# Mg2Ge (antifluorite): matching a target Poisson's ratio by adjusting the pressure

We want to find the pressure that brings the Poisson's ratio of Mg2Ge (antifluorite) to 0.207, give or take 0.002, using PBEsol in VASP. Runs can be done at 0, 1.5, 3 and 4.5 GPa, but not at any setting in between or beyond.

Our starting point is 0 GPa, which gives 0.180. The value from the first run, taken at one end of the settings, is too low. Settings on one side are all that is left to try. Next comes 3 GPa, giving 0.206. This result is close enough, so no further runs are needed.